## A crystal of the required effective hole mass among crystals that contain scandium

Out of 9 crystals that contain scandium, the aim was to find one with an effective hole mass of 1.125 mₑ, allowing 0.070 mₑ. Candidates were calculated one after another with r2SCAN in the unnamed code. The minimum direct gap of each candidate was already known from earlier calculations and is listed below.

\begin{tabular}{lrr}
\hline
candidate & structure & minimum direct gap (eV) \\
\hline
Sc2ZrPbO6 & R32 & 2.8 \\
SrSc2HfO6 & P4/mmm & 2.1 \\
ScGaB2O6 & R-3 & 5.1 \\
SrSc2TiO6 & P4/mmm & 0.4 \\
LuScB2O6 & R-3 & 5.0 \\
SrSc2ZrO6 & P4/mmm & 1.7 \\
Y2ScAlO6 & C2/m & 4.8 \\
Sc2AlGaN4 & I-4 & 3.3 \\
LiScRhSb & F-43m & 1.3 \\
\hline
\end{tabular}

Among crystals that contain scandium, earlier results showed that the effective hole mass was mostly larger where the minimum direct gap was larger. The search followed this trend.

For the first candidate, Sc2ZrPbO6, the calculation gave 3.004 mₑ.

Since the last result was too high, a candidate with a smaller minimum direct gap was taken. For SrSc2TiO6 (0.4 eV), 0.777 mₑ was obtained.

The linear estimate from the last two runs was a minimum direct gap of about 0.8 eV. Among the crystals left, LiScRhSb, at 1.3 eV, was nearest, and its calculation gave 0.329 mₑ.

The calculation for LiScRhSb moved the result away from the target. The rule of thumb had not held here, so minimum direct gap could not be the whole story, and we went on. Since the value was below the target, the search moved to a larger minimum direct gap with SrSc2HfO6, at 2.1 eV, which gave 1.058 mₑ.

This crystal fell within the tolerance, so the search was complete after four runs.